**Searching crystals of space group Fm-3m for a target density**

The aim is to find, among 9 crystals of space group Fm-3m, a crystal with a density of 2.154 g/cm³, accepted within 0.100 g/cm³. Each candidate is calculated separately with AM05, using SIESTA. The search is guided by the mean atomic mass, which is known for each candidate and listed here.

```
candidate	mean atomic mass (u)
Ca2TiSnO6	34
BaSrTi2O6	42
Ca6SiSnO2	42
NaNF6	19
Sr2TiSnO6	44
NaZr2BiO6	51
Ba2TiSnO6	54
Ba2ZrTiO6	51
Ba2TiNbO6	51
```

Earlier results for crystals of space group Fm-3m show that those with a higher mean atomic mass mostly have a higher density. The next candidate is chosen with this in mind.

The first candidate is Ca2TiSnO6, with a calculated density of 4.600 g/cm³.

Since the value is too high, a candidate with a lower mean atomic mass is chosen next. This is NaNF6, whose mean atomic mass is 19 u, and its result is 2.187 g/cm³.

This value matches 2.154 g/cm³ within the tolerance, so this crystal is the one that was looked for.